### Finding the pressure that gives Na2La2SbCl5 (I4/mmm) a target mean nearest-neighbour distance

This workflow looks for the pressure that brings the mean nearest-neighbour distance of Na2La2SbCl5 (I4/mmm) to 2.7807 Å, with a tolerance of 0.0060 Å. The calculations use PBE+D3(BJ) in VASP. Calculations are possible at 0, 2, 4, 6 and 8 GPa. Settings in between these values are not covered.

At 0 GPa, the first calculation gives 2.8728 Å. The current result is too high. Since pressure usually brings the atoms closer together, the next setting is chosen on the side that corrects this, which is 2 GPa. It gives 2.8318 Å. The last two results define a straight line that reaches the target at about 4.5 GPa. Since the closest setting available is 4 GPa, the next run uses it and gives 2.8018 Å. From the last two runs, a linear estimate puts the target at about 5.4 GPa. The run is made at 6 GPa, the nearest available setting, and gives 2.7767 Å. That is close enough to the target of 2.7807 Å, and the search stops after four runs.